The goal is a bulk modulus of 61 GPa, to within 6 GPa, among 13 crystals of four elements. Candidates are calculated one after another with PBEsol in VASP.

Table: mean nearest-neighbour distance of each candidate, from earlier calculations.

<table>
<tr><th>candidate</th><th>mean nearest-neighbour distance (Å)</th></tr>
<tr><td>Mg4HfSiO8 (F-43m)</td><td>1.870</td></tr>
<tr><td>In2AgAsSe2 (I-4m2)</td><td>2.613</td></tr>
<tr><td>BaSrBiCl (P4/mmm)</td><td>3.305</td></tr>
<tr><td>ScAgTeS (Pmm2)</td><td>2.549</td></tr>
<tr><td>GaCuSeS (Pmm2)</td><td>2.304</td></tr>
<tr><td>Zr3HfNi4Sn4 (P-43m)</td><td>2.621</td></tr>
<tr><td>SrSn2PbO6 (P4/mmm)</td><td>2.200</td></tr>
<tr><td>LiLaCdAs2 (Pmmm)</td><td>2.792</td></tr>
<tr><td>MgZn2CdSe4 (Pm)</td><td>2.481</td></tr>
<tr><td>LaScBr4Cl2 (Pm)</td><td>2.781</td></tr>
<tr><td>MgScHC (P4/mmm)</td><td>2.154</td></tr>
<tr><td>Sc4AlInN6 (Pm)</td><td>2.187</td></tr>
<tr><td>Al2Cu3RhO6 (C2/m)</td><td>1.871</td></tr>
</table>

Guide for the choice: in earlier results for crystals of four elements, the bulk modulus was mostly lower where the mean nearest-neighbour distance was larger. Sc4AlInN6 comes first and gives 211 GPa. Too high, so next comes a crystal with a larger mean nearest-neighbour distance: BaSrBiCl, at 3.305 Å. It gives 29 GPa. The result is below the target. We move to a smaller mean nearest-neighbour distance and take LiLaCdAs2 (2.792 Å), which gives 65 GPa. It meets the target 61 GPa, and the search ends with this crystal.